The question addressed is which biaxial strain in the (0001) plane brings the density of Pb2SeS (R-3m) to 7.60 g/cm³, within 0.02 g/cm³. Answers are obtained from PBE calculations carried out in Quantum ESPRESSO 7.5. Calculations are available only at the following settings: 0, +1.5, +3 and +4.5 %.

Starting at 0 %, one obtains 7.66 g/cm³. So far the value is too high. It is known that stretching a crystal usually lowers its density. The search therefore moves to +1.5 %, and the result is 7.55 g/cm³. The settings 0 % and +1.5 % are neighbours, and the target of 7.60 g/cm³ lies between their results, but neither result is within the tolerance. The closer of the two is +1.5 %, with 7.55 g/cm³. A linear interpolation between them reaches the target at about +0.8 %.